Question for this entry: at which biaxial strain in the (100) plane does the volume per atom of Ga4SnO8 (C2/m) come to 12.37 Å³ (within 0.02 Å³)? I answer it with PBE runs in VASP. My runs have to be done at one of 0, +1.5, +3 and +4.5 %.

At 0 % the result is 12.08 Å³.

So far the result is too low. I know that stretching a crystal usually gives it more volume, so the next setting to try was +3 %. It gave 12.37 Å³. That matches 12.37 Å³ within tolerance. Done.